**Searching crystals of space group P6/mmm for a target c-axis product of resistivity and mean free path**

Candidates from a set of 9 crystals of space group P6/mmm are calculated one at a time with PBE in VASP, until one shows a c-axis product of resistivity and mean free path of 6.47 ×10⁻¹⁶ Ω m² within 0.50 ×10⁻¹⁶ Ω m².

Earlier calculations report the volume per atom of all candidates, and the table below summarises these values.

```
candidate	volume per atom (Å³)
AlB2	8.59
TaC2	9.23
LaGa2	24.12
MoB2	8.82
HfGa2	17.48
VP2	13.07
ZrP2	16.46
YGa2	21.15
ZrAl2	18.14
```

We rely on earlier results for crystals of space group P6/mmm, in which a larger volume per atom mostly accompanies a larger c-axis product of resistivity and mean free path, to select among the candidates.

The first candidate, ZrAl2, gives 7.70 ×10⁻¹⁶ Ω m². This is too high, so we turn to a crystal with a smaller volume per atom: HfGa2, with 17.48 Å³, gives 6.85 ×10⁻¹⁶ Ω m². The result identifies this crystal as the one sought.